Which strain along [001] under uniaxial stress gives TiN (rock salt) a transverse strain of -0.33 %, allowing 0.04 %? The answer comes from calculations with PBE, run in CP2K. Runs can only be done at -2, -1, +1 and +2 %. Nothing in between is available.

A first run at -1 % gives a value of 0.19 %. We know that a crystal that is stretched in one direction usually shrinks across it. With the value so far too high, the next setting to try is +1 %. It gives -0.18 %.

A straight line through the two latest runs crosses the target at about +1.8 %. The run at +2 %, nearest to this, gives -0.35 %. The target of -0.33 % is met within the tolerance, and the search finishes after three runs.